The aim was to find the pressure at which the lattice parameter a of AlRh (CsCl type) reached 2.941 Å, within 0.002 Å. Each run was a PET-MAD-S 1.6 calculation in UPET. No runs were possible at settings other than 0, 2.5, 5 and 7.5 GPa.

At 0 GPa, the first result was 2.981 Å. The value so far was too high. Since pressure usually shortens the lattice parameters, the next run used 5 GPa, which gave 2.954 Å. The straight line through the two latest points met the target at about 7.4 GPa. At 7.5 GPa, the nearest available setting, the result was 2.941 Å. Since this lay within the tolerance, the search was complete.